My target is a density of 5.770 g/cm³ for ZrPtS4 (P2/m), with a tolerance of 0.005 g/cm³. I vary the strain along [001] under uniaxial stress and calculate each setting with PBE+D3(BJ) in VASP. For this question I am limited to the settings 0, +1, +2 and +3 %, and I cannot place runs between them.

My first calculation was at +1 %. The result is 5.797 g/cm³.
The value so far was too high. Since stretching a crystal usually lowers its density, I moved to +2 %, on the side this points to, and obtained 5.767 g/cm³.
This meets the target within the tolerance, so I concluded the search after two runs.
An interpolation between the runs places the setting for exactly 5.770 g/cm³ near +1.90 %.